### Finding the biaxial strain in the (0001) plane that gives CrMo3N4 (P-6m2) the in-plane stress we want

Which biaxial strain in the (0001) plane gives CrMo3N4 (P-6m2) an in-plane stress of -5.341 GPa, to within 1.000 GPa? We find out by calculating with PBE in VASP. We can only run calculations at -1.6, -0.8, +0.8 and +1.6 %, so those are the settings we have to work with.

Our first try is at -1.6 %, and it comes out at -11.937 GPa. Right now we are too low. Here the physics helps: more stretching needs more tensile stress. That points us to -0.8 %, which gives -5.777 GPa. That falls inside the tolerance around the target, and we are done after two runs.